Which of 11 crystals of space group Im-3m has a volume per atom of 23.9 Å³, within 0.8 Å³? Volume per atom is calculated one candidate at a time with PBE in VASP. Mean atomic mass is known for all candidates and listed here:

| candidate | mean atomic mass (u) |
|---|---|
| SnO3 | 41.68 |
| Mg7Te | 37.22 |
| ZnSe4 | 76.25 |
| TaF4 | 51.39 |
| Si4C3 | 21.20 |
| Zn4S | 58.72 |
| PbSb3 | 143.12 |
| BiH4 | 42.60 |
| Si6Sn | 41.03 |
| Be | 9.01 |
| Be4Te | 32.73 |

In earlier results for crystals of space group Im-3m, the volume per atom is mostly larger when the mean atomic mass is higher. This is used to pick candidates.

1. PbSb3 first: 31.2 Å³.
2. The result is too high, so ZnSe4 follows, its mean atomic mass lower at 76.25 u. Result 23.3 Å³.

This crystal lies within tolerance of the target, and the search is complete.